## Finding the share of S replaced by Se at which Ta3S4 (C2/m) reaches a wanted lattice parameter b

This search targets a lattice parameter b of 3.3017 Å (within 0.0060 Å) for Ta3S4 (C2/m), varying the share of S replaced by Se. All runs use MACE-MPA-0 in MACE. Runs can be performed at 0, 25, 50, 75 and 100 %, but not at any intermediate setting.

A first run at 75 % gives 3.3281 Å.

The value is above the target. A second run at 100 % is needed to find the direction, and gives 3.3847 Å.

Since the value moved away from the target, we turn to 25 %, which yields 3.2978 Å.

The result falls within the tolerance, and no further runs are needed.

Interpolated between the runs, 3.3017 Å is reached at roughly 31.4 %.

All the runs described above appear in the following table, in the order in which they were made.

\begin{tabular}{lr}
\hline
share replaced (\%) & b (Å) \\
\hline
75 & 3.3281 \\
100 & 3.3847 \\
25 & 3.2978 \\
\hline
\end{tabular}